Si8GeSn3 (Cm): setting the mean nearest-neighbour distance by changing the strain along [010] under uniaxial stress

At which strain along [010] under uniaxial stress does the mean nearest-neighbour distance of Si8GeSn3 (Cm) reach 2.4233 Å, within 0.0006 Å? Calculations with PET-OMAD-S in UPET answer this. Only the values -2, -1, 0, +1 and +2 % can be sampled in the calculations.

We start at -2 %. The result is 2.4152 Å.

The value is too low at this point. We moved to -1 %, since stretching a crystal usually moves its atoms apart. The new value is 2.4183 Å.

A linear estimate from the last two runs puts the target near +0.6 %. The closest setting is +1 %. It gives 2.4236 Å.

This value is close enough to the target. The search is complete after three runs.